Our task is to find the share of Ga replaced by In for which the band gap of GaAlP2 (R3m) comes to 2.147 eV, allowing a deviation of 0.010 eV. The calculations are done with HSE06@PBE in GPAW. Before these calculations, the structures had been relaxed with another method, PBE. The calculations can only be run at the following settings: 0, 33.3, 66.7 and 100 %.

The first run, at 0 %, gives 2.304 eV.

With the starting setting at one extreme and its result too high, the remaining options all lay in one direction. Following that direction, 33.3 % was run next and gave 2.239 eV.

From a linear estimate based on the last two runs, about 80 % should reach the target. The closest setting available is 66.7 %, giving 2.149 eV.

That is close enough to the target of 2.147 eV, and no further runs were needed. In total the search took three runs.

The table below lists every run described above, in the order in which it was made.

```
share replaced (%)  band gap (eV)
0                           2.304
33.3                        2.239
66.7                        2.149
```